**Matching a wanted defect formation energy with one of the point defects in crystals that contain germanium**

We look for a defect formation energy of 2.8 eV, within 0.1 eV, among 13 point defects in crystals that contain germanium, calculating one candidate at a time with LDA in CP2K.

Each candidate's maximum shift of a host atom is known from earlier calculations and is shown below.

```
candidate   crystal structure                                                                   defect  max. shift of a host atom (Å)
GeTe                       Cm  Te vacancy, −1.6% biaxial strain in the (10-10) plane, cell of 31 atoms                           0.64
Mg6SiGe2                 Immm                                        Si interstitial, cell of 37 atoms                           0.35
Si6Ge7Sn                   R3                               Si vacancy (site 1 of 2), cell of 27 atoms                           0.50
GeSb2Te4                  R3m                                      Sb-on-Ge antisite, cell of 28 atoms                           0.14
GaGe3BiTe6                R3m                                        Cu interstitial, cell of 34 atoms                           0.12
Ge2SnTe2Se               P3m1                     Ge vacancy (next to 3 Se and 3 Te), cell of 23 atoms                           0.48
SiGe2Sn                  P3m1                        Si-on-Ge antisite (site 4 of 4), cell of 32 atoms                           0.04
GeBi2Te4                  R3m                                             Ge vacancy, cell of 27 atoms                           0.19
Ge2Sn                   P-3m1                                             Sn vacancy, cell of 23 atoms                           0.47
GeSn                     P3m1                                        Cu interstitial, cell of 25 atoms                           0.03
Ge3SnO8                  Cmmm                        Sn-on-Ge antisite (site 1 of 2), cell of 24 atoms                           0.12
SiGe4Sn                    Cm              Ge-on-Sn antisite (next to 2 Ge and 2 Si), cell of 36 atoms                           0.13
Si7Ge3                     C2                               Ge vacancy (site 2 of 2), cell of 39 atoms                           0.51
```

For point defects in crystals that contain germanium, earlier results suggest that the defect formation energy is mostly higher when the maximum shift of a host atom is larger. We let this guide the search. We start with the Cu interstitial in GeSn. Its defect formation energy comes out as 1.6 eV. Too low. We pick a crystal with a larger maximum shift of a host atom, the Sb-on-Ge antisite in GeSb2Te4 (0.14 Å), and get 0.3 eV. The rule of thumb fails for the Sb-on-Ge antisite in GeSb2Te4: its result moved away from the target. The maximum shift of a host atom is not the whole story, so we go on. Since the value is too low, the next candidate has a larger maximum shift of a host atom: the Ge vacancy in Si7Ge3 with 0.51 Å, giving 3.6 eV. Fitting a straight line to the last two points suggests a maximum shift of a host atom of about 0.42 Å. The candidate closest to that is the Sn vacancy in Ge2Sn (0.47 Å): 2.7 eV. This crystal meets the target within the tolerance, and the search ends after four runs.